**Which of the crystals that contain tungsten has the wanted formation energy?**

In this exercise, the formation energy of 13 crystals that contain tungsten is calculated one at a time with rev-vdW-DF2 in VASP 6.6.1 until one comes within 0.0600 eV/atom of -2.5312 eV/atom.

Before starting, look at the volume per atom of the candidates, which earlier calculations provide:

```json
[
  {"candidate": "W4TeSe4S3", "structure": "Cm", "volume per atom (Å³)": 20.3},
  {"candidate": "WPCl", "structure": "P-6m2", "volume per atom (Å³)": 17.5},
  {"candidate": "WMoTe4", "structure": "Pmn2_1", "volume per atom (Å³)": 25.9},
  {"candidate": "Nb2WMoSe8", "structure": "Imm2", "volume per atom (Å³)": 21.2},
  {"candidate": "Nb2WMoS8", "structure": "P-6m2", "volume per atom (Å³)": 18.5},
  {"candidate": "ZrWMoO8", "structure": "P3m1", "volume per atom (Å³)": 16.3},
  {"candidate": "Hg2WO4", "structure": "C2/c", "volume per atom (Å³)": 16.5},
  {"candidate": "VWTe3Se", "structure": "P3m1", "volume per atom (Å³)": 24.0},
  {"candidate": "TaWTe3S", "structure": "P3m1", "volume per atom (Å³)": 24.0},
  {"candidate": "WSnTe4", "structure": "Pmn2_1", "volume per atom (Å³)": 29.5},
  {"candidate": "WMo3Se8", "structure": "Pmm2", "volume per atom (Å³)": 20.5},
  {"candidate": "PtWSnS6", "structure": "P3m1", "volume per atom (Å³)": 19.9},
  {"candidate": "WMoSn2Se8", "structure": "Imm2", "volume per atom (Å³)": 23.0}
]
```

The choice is guided by earlier results for crystals that contain tungsten, where a higher formation energy is mostly found together with a larger volume per atom. The first candidate is TaWTe3S, with a formation energy of -0.3195 eV/atom. With the value above the target, ZrWMoO8 is chosen for its smaller volume per atom of 16.3 Å³. It yields -2.5597 eV/atom. The search among the candidates therefore ends with this crystal, whose result lies within the tolerance.